Here the biaxial strain in the (0001) plane is varied until the mean nearest-neighbour distance of GaMo2C (P6_3/mmc) comes to 2.268 Å, allowing 0.001 Å either way. Each run is a PBEsol calculation in GPAW. Runs can be set up at -2.4, -1.2, 0, +1.2 and +2.4 %, but not at any setting other than these.

The first calculation is at 0 % and yields 2.261 Å. So far the result is too low, and because stretching a crystal usually moves its atoms apart, the search moves to +1.2 %. That run gives 2.263 Å. That moved in the right direction but not far enough. Going further, to +2.4 %, gives 2.268 Å. That is within tolerance of the target, so the search stops here.